To find which of 13 crystals of three elements reaches an effective hole mass of 1.59 mₑ within 0.09 mₑ, we ran r2SCAN calculations in VASP 6.6.1, one candidate at a time. We did not relax the structures again. They had been relaxed earlier with PBEsol.

Each candidate's band gap had been calculated earlier. These values are given below.

```
candidate           band gap (eV)
In2BP3 (I-4m2)               0.48
GaAl3As4 (Cc)                1.79
GaInO3 (P6_3/mmc)            2.17
Al4GaP5 (Cm)                 1.91
Al3GaSe6 (R3)                1.24
Na5Li3Te4 (P-43m)            3.04
YScN2 (P4/mmm)               0.39
InPO4 (I4_1/amd)             3.94
ZrSiO4 (I4_1/a)              4.83
ZrHfO4 (R-3m)                4.04
Si4SnC5 (P3m1)               1.15
CaTa2O6 (P4_2/mnm)           3.11
Al3InO6 (R3)                 4.43
```

Earlier results for crystals of three elements showed that those with a larger band gap mostly have a larger effective hole mass. This guided the choice of candidates.

1. For Na5Li3Te4, the first candidate, the result was 0.67 mₑ.
2. The value was below the target. We moved to a larger band gap and took ZrHfO4 (4.04 eV), which gave 0.71 mₑ.
3. Since the result was too low, we chose ZrSiO4, with a larger band gap (4.83 eV). Its result was 1.51 mₑ.

That matched the target of 1.59 mₑ, and no further crystals were checked.